The task is to find, among 12 crystals that contain rhodium, one with a longitudinal speed of sound of 6.89 km/s ± 0.08 km/s. Candidates are calculated one by one with MACE-MPA-0 in MACE 0.3.16.

The candidates and their known mean atomic mass are as follows:

| candidate | structure | mean atomic mass (u) |
|---|---|---|
| Pd2RhIr | C2/m | 126.99 |
| NbAlCoRh | P4mm | 70.43 |
| RhPb | P6/mmm | 155.06 |
| Fe2CoRh | Heusler | 68.38 |
| Al6CoRh3Ru2 | Pmmm | 60.97 |
| NbRhIr2O8 | Imm2 | 59.02 |
| Al2RhIr | P4/mmm | 87.27 |
| NbCoAgRh | Pmmm | 90.65 |
| HfAlCoRh | P4mm | 91.83 |
| Rh6WMo | P-6m2 | 112.16 |
| AgRh3 | P4/mmm | 104.15 |
| Al6Co2RhRu3 | P2/m | 57.16 |

The candidates are crystals that contain rhodium. In earlier results for such crystals, a higher mean atomic mass mostly went with a lower longitudinal speed of sound. This rule guides the search. The search starts with Rh6WMo, whose longitudinal speed of sound is 6.29 km/s. That is too low. The next candidate has a lower mean atomic mass. It is NbCoAgRh, at 90.65 u, and it gives 5.40 km/s. This is a step away from the target, contrary to the rule of thumb. The mean atomic mass of NbCoAgRh did not predict it well. The search continues. As the result is below the target, the next candidate should have a lower mean atomic mass. Al6Co2RhRu3, at 57.16 u, comes out at 6.89 km/s. This crystal meets the target of 6.89 km/s. The search stops here.